The question is which of 12 crystals that contain gallium has a minimum direct gap of 0.9 eV, to within 0.1 eV. Candidates are calculated one after the other with HLE17 in VASP. The atomic positions and cell shapes had been optimised with r2SCAN in advance. The mean atomic mass is already known for every candidate. The table below lists it.

| candidate | mean atomic mass (u) |
|---|---|
| Sc4GaN5 (R-3m) | 32.0 |
| Ga2PN (Pmc2_1) | 46.1 |
| GaP (zinc blende) | 50.3 |
| Al3GaInSb5 (R3m) | 87.4 |
| Al2GaBiAs2 (I-4m2) | 80.4 |
| GaCuSe2 (I-42d) | 72.8 |
| Li2GaInS4 (I-4) | 40.8 |
| Al3GaInAs5 (R3m) | 64.0 |
| Mg2GaCuSe4 (I-42m) | 62.2 |
| Ga2BSbAs2 (P3m1) | 70.3 |
| Sc2GaIn2N5 (R-3m) | 45.9 |
| Mg2GaAgSe4 (I-42m) | 67.8 |

Among crystals that contain gallium, a higher mean atomic mass mostly goes with a smaller value of the minimum direct gap, according to earlier results. The search uses this relation. Li2GaInS4 is calculated first. The result is 3.3 eV. Since the result is too high, a candidate with a higher mean atomic mass is chosen. Al3GaInSb5 has a mean atomic mass of 87.4 u and gives 0.2 eV. Fitting a straight line through the last two results points to a mean atomic mass of about 76.9 u. Al2GaBiAs2 is the closest candidate left, at 80.4 u, and gives 0.4 eV. The last two results define a straight line that meets the target at a mean atomic mass near 62.9 u. The candidate Mg2GaCuSe4, with 62.2 u, comes closest. The calculation gives 1.8 eV. Drawing a straight line through the two latest results gives a mean atomic mass of roughly 73.9 u. Among those left, GaCuSe2 lies nearest, at 72.8 u. It yields 0.9 eV. This crystal meets the target of 0.9 eV within the tolerance. Five runs were needed in total.